Among 14 crystals of three elements, the aim is to find one whose band gap is 1.773 eV, within 0.200 eV. Each candidate is calculated in turn with LDA using GPAW. The crystal structures had been relaxed with PBEsol before these calculations. For each candidate, the mean atomic mass is already known:

```
candidate          mean atomic mass (u)
InCuSe2 (R3m)                        84
LiScO2 (I4_1/amd)                    21
Hf3Sn3N8 (R3)                        72
Pb4TeSe3 (C2/m)                     149
YCo2Ir3 (Cmmm)                      131
GaNi2Bi (Pmc2_1)                     99
Bi4Te3S3 (Cm)                       131
Al3InP4 (P-43m)                      40
K3NaF4 (Pm-3m)                       27
Ga4SbP3 (Cm)                         62
Zn4SeS3 (P-43m)                      55
CdSO4 (Cmcm)                         35
SiPbAs2 (P3m1)                       96
Ga2AsP (R-3m)                        61
```

The choice is guided by a trend seen in earlier results for crystals of three elements: those with a higher mean atomic mass mostly show a smaller band gap. The calculation for LiScO2, the first candidate, gives 3.821 eV. To bring the value down, a crystal with a higher mean atomic mass is chosen: Hf3Sn3N8, at 72 u. It gives 1.114 eV. By a linear estimate from the last two results, the target lies near a mean atomic mass of 60 u. The closest remaining candidate is Ga2AsP (61 u), which gives 0.000 eV. Contrary to the rule of thumb, Ga2AsP took the value further from the target. The mean atomic mass is evidently not the only factor, and the search goes on. To bring the value up, a crystal with a lower mean atomic mass is chosen: K3NaF4, at 27 u. It gives 5.515 eV. Joining the last two results with a straight line points to a mean atomic mass of roughly 50 u. Of those left, Zn4SeS3, at 55 u, is nearest. It gives 1.720 eV. This meets the target: Zn4SeS3 gives 1.720 eV. In all, five runs were needed.